Screening crystals of three elements by minimum direct gap

We want a crystal among 9 crystals of three elements whose minimum direct gap is 2.295 eV to within 0.080 eV. Each candidate is calculated separately with MS2 in VASP. Each candidate's volume per atom is already available from earlier calculations, as shown here.

```
candidate,structure,volume per atom (Å³)
Ca3BN3,P4/mmm,14.70
ScIn3N4,Pm-3m,12.33
MgZnO2,P4/mmm,9.53
TaVO5,P2/m,11.21
AlIn7As8,Pmm2,27.54
BaTiO3,P4mm,12.83
Sc2AlN3,Immm,10.48
Cd3Hg2Te5,I-4m2,34.48
Si7GeSn2,Imm2,22.89
```

Earlier results for crystals of three elements show that those with a larger volume per atom mostly have a smaller minimum direct gap. This guides the choice.

The search starts with Si7GeSn2, which yields 0.213 eV. This is too low, so the next candidate has a smaller volume per atom: MgZnO2, at 9.53 Å³. It gives 3.094 eV. A linear estimate from the last two results places the target near a volume per atom of 13.24 Å³. The closest candidate left is BaTiO3, at 12.83 Å³, which yields 2.280 eV. That matches the target of 2.295 eV, and the search among the crystals stops here.